Tuning the product of resistivity and mean free path of IrO2 (rutile) by biaxial strain in the (001) plane

This study addressed the biaxial strain in the (001) plane required for a product of resistivity and mean free path of 12.183 ×10⁻¹⁶ Ω m² in IrO2 (rutile), within 0.009 ×10⁻¹⁶ Ω m². The product of resistivity and mean free path was calculated with PBEsol using VASP 6.6.1. Only the settings 0, +0.8, +1.6 and +2.4 % were available for the calculations.

The search began at 0 %, which gave 11.996 ×10⁻¹⁶ Ω m². Since the opening run at an outermost setting fell short of the target, the search continued on the one remaining side, with +0.8 %, which yielded 12.044 ×10⁻¹⁶ Ω m². Drawing a straight line through the last two points gave an estimate of about +3.12 %. The nearest available setting was +2.4 %, which gave 12.186 ×10⁻¹⁶ Ω m². The target of 12.183 ×10⁻¹⁶ Ω m² was thus met within the tolerance, and no further runs were made.